# What biaxial strain in the (001) plane gives Cr3GaN (Pm-3m) the wanted volume per atom

For Cr3GaN (Pm-3m) I look for the biaxial strain in the (001) plane that brings the volume per atom to 10.758 Å³, give or take 0.030 Å³, using PBE in VASP. I can only run the calculations at -3.6, -2.4, -1.2 and 0 %.

Starting point: 0 %, giving 11.164 Å³. Stretching a crystal usually gives it more volume. With the current value too high, that points me to -1.2 %, and the run there gives 10.963 Å³. The linear estimate from the last two runs is about -2.4 %. Nearest setting available: -2.4 %. Result: 10.768 Å³. That is within the tolerance, so I stop here after three runs.